The target is a minimum direct gap of 1.316 eV, with a tolerance of 0.100 eV. The candidates are 16 crystals of three elements. The minimum direct gap comes from MS2 calculations in VASP, one crystal at a time. All calculations start from structures that had been relaxed with PBE. Known values of mean atomic mass for the candidates:

<table>
<tr><th>candidate</th><th>mean atomic mass (u)</th></tr>
<tr><td>AlIn3O6 (R3)</td><td>46.7</td></tr>
<tr><td>AgAuF4 (I4/mcm)</td><td>63.5</td></tr>
<tr><td>Cu2IF (Pmc2_1)</td><td>68.2</td></tr>
<tr><td>Hf3Si3N8 (Pm)</td><td>52.3</td></tr>
<tr><td>Ge2TeS (Cm)</td><td>76.2</td></tr>
<tr><td>Al3InSb4 (R3m)</td><td>85.4</td></tr>
<tr><td>YTaO4 (C2/c)</td><td>55.6</td></tr>
<tr><td>SrZrO3 (Amm2)</td><td>45.4</td></tr>
<tr><td>ZrHf3O8 (P-4m2)</td><td>62.9</td></tr>
<tr><td>ZrGeO4 (Cmmm)</td><td>38.0</td></tr>
<tr><td>Si2GeN4 (Pm)</td><td>26.4</td></tr>
<tr><td>Pb7SeS6 (R3m)</td><td>123.0</td></tr>
<tr><td>Sn3Pb4Te7 (C2/m)</td><td>148.4</td></tr>
<tr><td>GeSnO4 (F-43m)</td><td>42.6</td></tr>
<tr><td>Al2GaN3 (Cm)</td><td>27.6</td></tr>
<tr><td>Hf3TiO8 (C2/m)</td><td>59.3</td></tr>
</table>

Earlier data on crystals of three elements link the mean atomic mass to the minimum direct gap. A higher mean atomic mass there mostly means a smaller minimum direct gap. This directs the search.

The first candidate is Al3InSb4. Its minimum direct gap comes out at 1.044 eV. The value falls short. Moving to a lower mean atomic mass, the next candidate is Ge2TeS (76.2 u). It gives 0.734 eV. The run for Ge2TeS went the wrong way. The mean atomic mass evidently does not settle the outcome by itself. Being below the target, this result points to a crystal with a lower mean atomic mass. ZrHf3O8, whose mean atomic mass is 62.9 u, gives 4.623 eV. The last two points, joined by a straight line, reach the target near a mean atomic mass of 74.2 u. Cu2IF is the nearest candidate left (68.2 u). It gives 1.316 eV. The search ends with this crystal, after four runs. Its result is within the tolerance.